Question: at which biaxial strain in the (0001) plane does the effective hole mass of CsIO3 (R3m) reach 1.054 mₑ, within 0.020 mₑ? The answer is obtained from mBJ calculations in VASP 6.6.1. Structures: relaxed with r2SCAN prior to the calculations reported here. Calculations are available only at -2.4, -1.6, -0.8 and 0 %.

The search begins at 0 % with a result of 1.201 mₑ. The value from the first run, taken at the outermost setting, was too high. This left one side of the range open, and -0.8 % was tried next, with the result 1.095 mₑ.

The target has not yet been reached in this direction. At -1.6 %, further on, the value is 1.001 mₑ. No setting meets the tolerance. The neighbouring settings -1.6 % and -0.8 % bracket the target 1.054 mₑ, but neither result is close enough. The closest is -0.8 %, with 1.095 mₑ. Linear interpolation between the two results reaches the target at about -1.15 %.